Screening crystals that contain sulfur by minimum direct gap

The task is to find, among 11 crystals that contain sulfur, the one with a minimum direct gap of 2.190 eV within 0.090 eV. Calculations with TPSS in Quantum ESPRESSO 7.5 treat the candidates one by one. The geometries rest on a prior relaxation with r2SCAN, a different method from the one used for the values.

The following table lists the mean atomic mass of each candidate, which is already known.

\begin{tabular}{lr}
\hline
candidate & mean atomic mass (u) \\
\hline
ZnS (zinc blende) & 48.7 \\
KIrS2 (P-3m1) & 73.9 \\
Cd3HgS4 (P3m1) & 83.3 \\
AuBS2 (P3m1) & 68.0 \\
BeS (zinc blende) & 20.5 \\
NaS (P-62m) & 27.5 \\
LiIrS2 (P-3m1) & 65.8 \\
CdZnS2 (R3m) & 60.5 \\
K2S3 (Cmc2\_1) & 34.9 \\
ZnCd2HgS4 (P3m1) & 77.4 \\
Li5PS4Cl2 (Amm2) & 22.1 \\
\hline
\end{tabular}

In earlier results for crystals that contain sulfur, the minimum direct gap is mostly smaller when the mean atomic mass is higher. The candidates are chosen with this in mind. A calculation for Li5PS4Cl2, the first candidate, gives a minimum direct gap of 3.063 eV. The value is too high, so K2S3, with a higher mean atomic mass of 34.9 u, comes next and gives 1.607 eV. A straight line through the last two results reaches the target at a mean atomic mass near 29.8 u. Nearest among those left is NaS (27.5 u), with a result of 1.948 eV. After three runs, the search stops with no crystal found. The results and the guiding rule give the wanted crystal a mean atomic mass between 22.1 u and 27.5 u, yet none of the untried candidates lies there. NaS comes closest, with 1.948 eV.